Which strain along [0001] under uniaxial stress gives WSiGe (P3_212) a mean nearest-neighbour distance of 2.624 Å, within 0.003 Å? We address this with r2SCAN+D3(BJ)-ATM calculations in the unnamed code. Calculations are available only at -1.5, -0.75, 0, +0.75 and +1.5 %.

At 0 %, the first calculation yields 2.599 Å. The result to date is too low. The next step follows from the fact that stretching a crystal usually moves its atoms apart. Setting +0.75 % gives 2.612 Å.

A linear estimate places the target near +1.44 %. The closest available setting is +1.5 %. The run gives 2.625 Å. It matches 2.624 Å within the tolerance. The search ends after three runs.